This search looks for the strain along [001] under uniaxial stress that brings the uniaxial stress of BaNi2As2 (I4/mmm) to −0.739 GPa within 0.070 GPa. All runs use PBE in VASP 6.6.1. Only the settings -2, -1, +1 and +2 % were available for the runs.

Starting at +1 %, the calculation gives 0.341 GPa. It is known that more stretching needs more tensile stress. With the current value too high, this points to −1 %, and the result there is −0.376 GPa.

Linear estimation from the last two runs gives about −2.0 %. At −2 %, the closest setting available, the result is −0.774 GPa. Here the target of −0.739 GPa is met within the tolerance, after three runs in total.